The question to be answered is which of 13 crystals of space group Cm that contain carbon has a mean nearest-neighbour distance of 2.05 Å, within 0.02 Å. The mean nearest-neighbour distance is calculated for one candidate at a time with MACE-MPA-0 in MACE 0.3.16.

The search is guided by the mean atomic mass, which is known for each candidate and given in the table below.

```
candidate,mean atomic mass (u)
Si7Ge3SnC5,37.08
ZrCrCN,42.31
TiCrCN,31.47
SiGe2C3,34.90
SnC7,25.35
Si11Ge3C2,34.43
Si4Ge2SnC,48.54
TaNb2VC2,73.62
Ta3Nb2C5,78.87
TaVCN,64.48
Si5Sn2C3,41.39
HfCrCN,64.13
Zr3W3C5,80.48
```

Among crystals of space group Cm that contain carbon, a higher mean atomic mass has mostly been found to go with a larger mean nearest-neighbour distance. The choice of candidates is guided accordingly. The first candidate chosen is ZrCrCN. Its mean nearest-neighbour distance is calculated as 2.12 Å. This is too high, so a crystal with a lower mean atomic mass is taken next: SiGe2C3, whose mean atomic mass is 34.90 u. It gives 1.79 Å. A straight line through the last two results puts the target at a mean atomic mass of about 40.74 u. Of the remaining candidates, Si5Sn2C3 comes nearest (41.39 u), and it gives 2.05 Å. This result is within the tolerance of the target, so the search among the crystals is complete.